## Search for a target formation energy among crystals that contain tantalum

Among 8 crystals that contain tantalum, a crystal with a formation energy within 0.0900 eV/atom of -3.1917 eV/atom is sought. Each candidate is calculated in turn with LDA, using GPAW 26.7.0.

Values of the mean nearest-neighbour distance for all candidates were available from earlier calculations and are collected below.

| candidate | mean nearest-neighbour distance (Å) |
|---|---|
| HfTaNbC3 (Imm2) | 2.22 |
| Ta4Ge3C (P-43m) | 2.20 |
| Sr2TaGaO6 (I4/m) | 2.08 |
| LaTaSn2O6 (Fm-3m) | 2.20 |
| Ta4P3C (Pm-3m) | 2.43 |
| TaW3 (Cmmm) | 2.71 |
| TiTaCN (P4/mmm) | 2.14 |
| TaGaPt2 (Heusler) | 2.72 |

The choice is guided by earlier results for crystals that contain tantalum, in which a larger mean nearest-neighbour distance mostly coincides with a higher formation energy.

We start with TaW3, which gives -0.0646 eV/atom.

This lies above the target. With its smaller mean nearest-neighbour distance of 2.14 Å, TiTaCN is calculated next and gives -1.3721 eV/atom.

Above the target, the search moves to a smaller mean nearest-neighbour distance and takes Sr2TaGaO6 (2.08 Å). This gives -3.1507 eV/atom.

The crystal matches the target value -3.1917 eV/atom within the tolerance, which ends the search.